# Looking through crystals that contain zinc for a given band gap

The question is which of 11 crystals that contain zinc has a band gap of 1.961 eV, within 0.080 eV. I calculated the band gap for one candidate at a time, with WC in FLEUR. The structures were not relaxed with the method used here. That step was done with r2SCAN. This table lists the known mean atomic mass of every candidate.

```
candidate          mean atomic mass (u)
ZnAu3 (Cmmm)                      164.1
SrZn2N2 (P-3m1)                    49.3
TiZnN2 (P3m1)                      35.3
Zn2PBr (P-6m2)                     60.4
ZnSe (wurtzite)                    72.2
MgZnO2 (P-3m1)                     30.4
Zn3CdTe2Se2 (Pm)                   90.2
Zn4TeSeS2 (Cm)                     66.5
ZnCd2S3 (I-4m2)                    64.4
HfZnO3 (R-3)                       58.4
ZnS (zinc blende)                  48.7
```

Earlier results tell us something about crystals that contain zinc. When the mean atomic mass is higher, the band gap is mostly smaller. I relied on that.

The search began with ZnAu3. That gives 0.000 eV.

The value is too low. Next came Zn3CdTe2Se2, with a lower mean atomic mass of 90.2 u. That gives 0.451 eV.

That is too low. So the next candidate has a lower mean atomic mass: TiZnN2, at 35.3 u. It gives 1.039 eV.

Too low, so I picked MgZnO2, whose mean atomic mass is lower at 30.4 u. Its result is 1.942 eV.

That matches the target of 1.961 eV. The search ends with this crystal, after four runs.